We search 9 crystals of space group P1 that contain selenium for a band gap of 0.602 eV within 0.100 eV. The band gap of each candidate is calculated separately with GLLB-SC in GPAW. The geometries used here come from an earlier relaxation with PBEsol. For all candidates, the mean atomic mass is known in advance, as listed below.

| candidate | mean atomic mass (u) |
|---|---|
| GePbSeS3 | 76 |
| Na6AsPSe4S4 | 43 |
| ScAlGa4In2Se12 | 76 |
| GeSnSeS3 | 61 |
| Mg3ZnCd2Se6 | 70 |
| Ga2CdSe4 | 81 |
| Hf2Sn2SeS7 | 75 |
| TeSe5 | 87 |
| SiGeSeS3 | 46 |

We rely on a trend found in earlier results for crystals of space group P1 that contain selenium. A higher mean atomic mass there mostly comes with a smaller band gap. This trend informs which candidate to try.

The first calculation, for GeSnSeS3, gives 3.219 eV. The result is above the target. A higher mean atomic mass is chosen next: TeSe5, with 87 u, which gives 0.605 eV. This crystal is the one that was sought. Its value matches the target of 0.602 eV within the tolerance.